Which of 15 crystals of space group P3m1 has an elastic constant C33 of 82.74 GPa, within 10.00 GPa? The elastic constant C33 is calculated with SevenNet-0 in SevenNet 0.13.0, one candidate at a time.

Earlier calculations already give the mean nearest-neighbour distance of each candidate. The table below lists them.

```
candidate	mean nearest-neighbour distance (Å)
Zn3BeS4	2.27
ZrSi3C4	1.92
LiGa2AgO4	1.91
AgRh2Ru	2.70
Zn2HgTe2Se	2.65
MgZn3Se4	2.50
AlBSbN	1.78
TaMo3CN3	1.97
Al2NiCu	2.49
Zn2Cd2TeSe3	2.58
CrFe8W3	2.43
AlBAsN	1.78
Li6Tl5Cd	2.97
AlGaIn2Sb4	2.76
AlBPN	1.78
```

Among crystals of space group P3m1, a larger mean nearest-neighbour distance usually goes with a lower elastic constant C33. The search uses this as a guide.

We start with LiGa2AgO4. The calculation gives 145.00 GPa. This is above the target. A candidate with a larger mean nearest-neighbour distance should help, and TaMo3CN3 has one, at 1.97 Å. Its result is 438.22 GPa. The result for TaMo3CN3 moved away from the target, against the rule of thumb. So the mean nearest-neighbour distance is not all that counts. The search goes on. A candidate with a larger mean nearest-neighbour distance should bring the value down. The next one is Li6Tl5Cd, whose mean nearest-neighbour distance is 2.97 Å, and it gives 37.11 GPa. By a linear estimate, the target sits at a mean nearest-neighbour distance of about 2.86 Å. The best match left is AlGaIn2Sb4, whose mean nearest-neighbour distance is 2.76 Å. The calculation gives 63.55 GPa. Drawing a straight line through the last two results suggests a mean nearest-neighbour distance of about 2.61 Å. Next is Zn2Cd2TeSe3, which comes nearest with 2.58 Å. It returns 78.22 GPa. That makes this crystal the answer. It took five runs to find it.